**Finding a crystal with a set Debye temperature among crystals that contain niobium**

Our task is to find, among 11 crystals that contain niobium, a crystal whose Debye temperature is 230.3 K, within 20.0 K. Each candidate is calculated in turn with PET-MAD-S 1.6, using UPET. For each candidate, the table lists the volume per atom from earlier calculations.

| candidate | volume per atom (Å³) |
|---|---|
| TaNbRu2 (P4/mmm) | 15.912 |
| NbVBC (P3m1) | 10.515 |
| NbWCO (Pmma) | 11.146 |
| Nb2AsP (Imm2) | 16.762 |
| Hf3Ti2NbC6 (C2/m) | 11.494 |
| Ta2Nb3P5 (R-3m) | 16.428 |
| Nb3Mo (Fm-3m) | 17.467 |
| Ta2Nb2CN3 (Cmmm) | 10.937 |
| Nb4CN3 (Cmmm) | 10.994 |
| TiNbN2 (P-3m1) | 10.088 |
| Nb6C2N (P312) | 13.953 |

Among crystals that contain niobium, a larger volume per atom has mostly gone together with a lower Debye temperature in earlier results, and this guides our choice.

1. The first candidate is Ta2Nb3P5, and its Debye temperature comes out as 348.0 K.
2. Since we are above the target, we choose a crystal with a larger volume per atom. Nb3Mo, at 17.467 Å³, gives 236.9 K.

That is close enough to the target of 230.3 K, so this crystal is our answer.